## Determination of the pressure that sets the lattice parameter a of ReWSe2S2 (P3m1)

Target: a lattice parameter a of 3.1566 Å for ReWSe2S2 (P3m1), within 0.0030 Å. Variable: pressure. Method: PBE+D3(BJ) in VASP. Only the settings 0, 1.5, 3, 4.5 and 6 GPa are accessible to the calculations.

The search starts at 0 GPa, which gives 3.1857 Å. With the result too high, the search turns to the side indicated by physics: pressure usually shortens the lattice parameters. Accordingly, 1.5 GPa is run next and returns 3.1702 Å.

A straight line through the two latest results gives about 2.8 GPa. The nearest setting that can be used is 3 GPa. It gives 3.1559 Å. That lies within the tolerance, so no further run is needed. Total: three runs.

The table below lists all runs described above in the order in which they were carried out.

```
pressure (GPa)   a (Å)
0               3.1857
1.5             3.1702
3               3.1559
```